### Matching a wanted band gap among crystals that contain silicon

Can one of 9 crystals that contain silicon reach a band gap of 4.615 eV? A match within 0.200 eV counts. We test candidates one after another with r2SCAN, run in VASP. Before these calculations, the structures had been relaxed with PBEsol. For each candidate, the table shows its known mean atomic mass.

```
candidate      structure  mean atomic mass (u)
Li4Ti2SiPbO10      P-4m2                  28.8
NiPd2Si6            Immm                  48.9
Ti2WMoSi4           Pmm2                  61.0
Si3GeO8             Immm                  23.7
Sr2Cu2SiGe          Pmm2                  67.2
Si2CO6              C222                  18.2
Si11Ge                Cm                  31.8
Si2Ge                 Cm                  42.9
Ni3PdSi4              Pm                  49.4
```

The choice follows a trend seen in earlier results for crystals that contain silicon. In these crystals, the band gap mostly falls as the mean atomic mass rises. A higher mean atomic mass usually means a smaller band gap.

For NiPd2Si6, the first candidate, the band gap is 0.000 eV. That is too low. So the next crystal should have a lower mean atomic mass. We pick Si2CO6, with 18.2 u. It gives 6.631 eV. A linear estimate points to a mean atomic mass near 27.5 u. The nearest remaining candidate is Li4Ti2SiPbO10, with 28.8 u. Its result is 2.311 eV. A straight line through the last two results puts the target at a mean atomic mass of about 23.1 u. Of the crystals left, Si3GeO8 comes closest, at 23.7 u. It gives 4.641 eV. This is the crystal the search was looking for.